A target surface energy among films that contain tin

The goal is to find, among 13 films that contain tin, a crystal with a surface energy of 1.117 J/m². A deviation of 0.070 J/m² is accepted. The surface energy of each candidate is computed separately with PBE in GPAW. The mean nearest-neighbour distance of each candidate is known from earlier calculations. The values are listed below.

| candidate | crystal structure | film | mean nearest-neighbour distance (Å) |
|---|---|---|---|
| HfSnO4(010) | Cmmm | 3.4 Å | 2.055 |
| Pd3Sn(111) | Cu3Au type | 7.0 Å | 2.818 |
| GeSn2C(11-20) | R3m | 4.0 Å | 2.236 |
| BaAg2SnS4(001) | I222 | 8.3 Å | 2.535 |
| SnO2(100) | rutile | 7.2 Å | 2.042 |
| Si3SnC4(11-20) | P3m1 | 4.8 Å | 1.863 |
| CdSnTe2(11-20) | R-3m | 4.4 Å | 2.846 |
| CdSnO3(001) | Pnma | 8.3 Å | 2.107 |
| ZnSnN2(11-20) | R3m | 5.1 Å | 1.979 |
| SnSiO4(110) | C222_1 | 15.8 Å | 1.703 |
| Ge2Sn3(100) | P4/mbm | 4.0 Å | 2.962 |
| Ge2SnTe2Se(11-20) | P3m1 | 6.3 Å | 2.673 |
| Ge3Sn4(001) | C2/m | 6.2 Å | 2.852 |

Among films that contain tin, a larger mean nearest-neighbour distance mostly goes with a lower surface energy. The search uses this rule to choose the next candidate.

The first candidate is CdSnO3(001). Its surface energy comes out as 1.028 J/m². This is too low. A crystal with a smaller mean nearest-neighbour distance is next: SnO2(100), with 2.042 Å. It gives 1.080 J/m². The tolerance is met by this crystal. The search took two runs in total.